The candidates are 11 films that contain cobalt. The goal is a net spin moment per atom of 1.662 μB, within 0.050 μB. Each candidate is calculated separately with r2SCAN in VASP 6.6.1. Structure relaxation was done in a separate step with PBE. The following table lists the density of states near the Fermi level of each candidate. These values come from earlier calculations.

```
candidate          crystal structure                    film  DOS within 0.2 eV of the Fermi level (states/eV per atom)
Fe3Co2Pt(110)                 P4/mmm                   7.8 Å                                                       0.61
Co2Cu4Ag(100)                   C2/m                   5.3 Å                                                       0.58
AlCoAg(11-20)                   P3m1                   4.2 Å                                                       0.60
CoNiPt2(110)                    Pmmm                   8.7 Å                                                       0.85
Al2CoCuRu2(100)                 Cmmm                   6.2 Å                                                       0.77
Fe2CoNi2(100)                      –  7 Å, Co at the surface                                                       0.90
Co3Cu2(001)                     Immm                  19.0 Å                                                       0.81
Al2CoPt(110)                  P4/mmm                   4.2 Å                                                       0.51
Al3Co5Cu5Sn2(100)                  –  7 Å, Sn at the surface                                                       0.59
CoAg(10-10)                     R-3m                   3.9 Å                                                       0.75
FeCoNi2(110)                    Pmm2                   8.1 Å                                                       0.88
```

For films that contain cobalt, earlier results show a trend. Where the density of states near the Fermi level is higher, the net spin moment per atom is mostly larger. The choice of candidates follows this trend.

The first candidate is AlCoAg(11-20). Its net spin moment per atom comes out as 0.646 μB. Since the value is too low, the next crystal needs a higher density of states near the Fermi level. Co3Cu2(001) has a density of states near the Fermi level of 0.81 states/eV per atom. Its calculated value is 1.091 μB. The target is higher than this result. The next choice is FeCoNi2(110), whose density of states near the Fermi level is higher, at 0.88 states/eV per atom. It gives 1.536 μB. Fitting a straight line to the last two results gives a density of states near the Fermi level of about 0.90 states/eV per atom. Of the candidates left, Fe2CoNi2(100) is closest, with 0.90 states/eV per atom. It yields 1.853 μB. The search ends without a match. The results so far and the search rule place the wanted density of states near the Fermi level between 0.88 states/eV per atom and 0.90 states/eV per atom. None of the untried candidates has a value in that range. The closest result was for FeCoNi2(110), with 1.536 μB.